We look for a crystal among 10 crystals that contain tantalum whose density of states near the Fermi level is 0.32 states/eV per atom, to within 0.03 states/eV per atom. Each candidate is calculated in turn with SCAN, using GPAW 26.7.0. The crystal structures used here had been relaxed beforehand with PBEsol. Known values of the mean atomic mass for the candidates are collected in this table.

```
candidate,structure,mean atomic mass (u)
TaSi2,I4/mmm,79
TaW,Cmm2,182
TaAs,zinc blende,128
TaAu,P4/mmm,189
Ta2NbGe6,C222,99
Ta2Si3Ge,Amm2,86
TaMo4,R-3m,113
TaAs,wurtzite,128
TaC,rock salt,96
TaNbC2,R-3m,74
```

In earlier results for crystals that contain tantalum, crystals with a higher mean atomic mass were mostly found to have a higher density of states near the Fermi level. This is taken into account when selecting the next candidate.

Starting with Ta2Si3Ge, we obtain a density of states near the Fermi level of 0.27 states/eV per atom. The result lies below the target. We therefore move to a higher mean atomic mass and calculate TaC (96 u), which yields 0.30 states/eV per atom. It matches the target of 0.32 states/eV per atom within the tolerance, and the search stops after two runs.